Sought: a crystal, out of 10 crystals with the spinel structure, whose maximum zone-centre phonon frequency without LO shift is within 20.00 cm⁻¹ of 229.37 cm⁻¹. Method: PBE. Program: VASP 6.6.1. One candidate per run. The volume per atom of each candidate, known from earlier calculations, is listed below.

```
candidate  volume per atom (Å³)
Al2CdSe4                  23.54
Mg2ZrO4                   11.78
ZnRh2O4                   11.43
ZnAl2S4                   18.32
Al2CdTe4                  30.08
Y2CdSe4                   29.35
MgAl2S4                   19.15
Y2MgSe4                   28.47
CdAl2O4                   10.88
Al2CdS4                   19.92
```

In earlier results for crystals with the spinel structure, volume per atom and maximum zone-centre phonon frequency without LO shift mostly move in opposite directions, with a larger volume per atom corresponding to a lower maximum zone-centre phonon frequency without LO shift. Candidates are chosen accordingly.

The search begins with Al2CdS4, for which the calculated maximum zone-centre phonon frequency without LO shift is 413.51 cm⁻¹.

Above target, so the next choice is Y2MgSe4, with a larger volume per atom of 28.47 Å³. It yields 239.34 cm⁻¹.

This crystal satisfies the tolerance for the target value 229.37 cm⁻¹, which ends the search after two runs.